### The biaxial strain in the (0001) plane needed for a given mean nearest-neighbour distance of MgSnN2 (P3m1)

The aim is to find the biaxial strain in the (0001) plane that brings the mean nearest-neighbour distance of MgSnN2 (P3m1) to 2.053 Å, to within 0.001 Å. Each run is a calculation with WC in SIESTA. Calculations are available only at -3, -2, -1 and 0 %.

Starting at 0 %, the result is 2.066 Å.

So far the value is too high. It is known that stretching a crystal usually moves its atoms apart, and this points to -2 % as the next setting. The calculation there gives 2.053 Å.

The target is reached within the tolerance, and the search finishes here.